### Finding the biaxial strain in the (001) plane at which Si2GeSn (P-4m2) reaches a chosen volume per atom

The task is to find the biaxial strain in the (001) plane at which Si2GeSn (P-4m2) has a volume per atom of 23.824 Å³, to within 0.060 Å³, using calculations with PBEsol in GPAW. For this task, the runs have been set up at -2, -1, 0, +1 and +2 % and at no other settings.

The first calculation, at 0 %, yields 24.087 Å³.

Since the value is too high and stretching a crystal usually gives it more volume, there is no need to test settings on the other side. The next run, at −2 %, produces 23.515 Å³.

The linear estimate based on the last two runs is about −0.9 %. Since −1 % is the nearest setting we have, we run there and find 23.804 Å³.

That is close enough to the target of 23.824 Å³, and the search stops after three runs.

The table below lists every run described above, in the order in which it was carried out.

| strain (%) | volume per atom (Å³) |
|---|---|
| 0 | 24.087 |
| −2 | 23.515 |
| −1 | 23.804 |